Setting the in-plane stress of SiGe (P2_1/m) by varying the biaxial strain in the (001) plane

We search for the biaxial strain in the (001) plane that sets the in-plane stress of SiGe (P2_1/m) to 1.5 GPa within 0.4 GPa. Each run uses PBE in GPAW 26.7.0. Calculations are available only at -2, -1, +1 and +2 %.

The first run, at −2 %, gives −3.7 GPa. The current result is too low. It is known that more stretching needs more tensile stress. This points to +1 %, which yields 1.7 GPa. This agrees with the target within the tolerance, and the search ends.